## Searching crystals of space group R-3m that contain nitrogen for a target band gap

This section searches 8 crystals of space group R-3m that contain nitrogen for a band gap of 2.639 eV, with a tolerance of 0.200 eV. Each candidate is calculated in turn with PBEsol using CP2K.

Earlier calculations give the formation energy of each candidate, listed in the following table.

| candidate | formation energy (eV/atom) |
|---|---|
| ZrTaV2N4 | −1.40 |
| NaN3 | −0.16 |
| ZrHf2TaN4 | −1.88 |
| Si3Ge3N8 | −0.67 |
| TiTaN2 | −1.61 |
| LiN3 | −0.21 |
| RbN3 | −0.22 |
| KN3 | −0.22 |

For crystals of space group R-3m that contain nitrogen, earlier results indicate that the formation energy and the band gap mostly rise together: a higher formation energy tends to accompany a larger band gap. The choice of candidates follows this.

First, ZrTaV2N4 is calculated, giving a band gap of 0.000 eV. Too low a value calls for a higher formation energy, so RbN3 (−0.22 eV/atom) follows. It gives 4.071 eV. A straight line through the previous two results reaches the target at a formation energy of about −0.64 eV/atom. Calculating Si3Ge3N8, the closest remaining candidate at −0.67 eV/atom, gives 2.540 eV. With this result the search for a crystal matching 2.639 eV is complete.